Among 8 crystals of space group Pm, the aim is to find one with a minimum direct gap of 1.5 eV, within 0.1 eV. The minimum direct gap is calculated with PBEsol in VASP, one candidate at a time. The starting point is the formation energy of each candidate, taken from earlier calculations. The table lists them.

```
candidate,formation energy (eV/atom)
SiGe2Sn3N8,-0.12
MgCd3S4,-0.82
In3BN4,0.00
Al2Ga3InN6,-0.77
Ba2Sc4ZrTiO12,-3.28
Al6Sb5As,-0.15
GeSnS2,-0.38
TiSiGeN4,-0.89
```

Among crystals of space group Pm, a higher formation energy mostly goes with a smaller value of the minimum direct gap, according to earlier results. The search uses this relation.

First, GeSnS2 is examined. Its minimum direct gap is 0.8 eV. Since the result is too low, a candidate with a lower formation energy is chosen. TiSiGeN4 has a formation energy of -0.89 eV/atom and gives 2.3 eV. Drawing a straight line through the two latest results gives a formation energy of roughly -0.62 eV/atom. Among those left, Al2Ga3InN6 lies nearest, at -0.77 eV/atom. It yields 1.4 eV. This is the crystal that was looked for. No further candidate needs to be examined.